Tuning the lattice parameter c of Al2GaIn4P7 (R3m) by varying the pressure

Here it is shown how the pressure can be found at which the lattice parameter c of Al2GaIn4P7 (R3m) equals 69.9851 Å to within 0.0300 Å. Each run is a calculation with GFN1-xTB in tblite. The choice of settings is limited, since a run can be set up only at 0, 0.5, 1 and 2 GPa.

A value of 70.1663 Å is found in the first run, which is made at 0 GPa. So far the result is too high. It is known that pressure usually shortens the lattice parameters. Accordingly, 0.5 GPa is tried next, and 69.9979 Å is obtained. The result is close enough to the target, 69.9851 Å, and no further runs are needed. In total, two runs were made.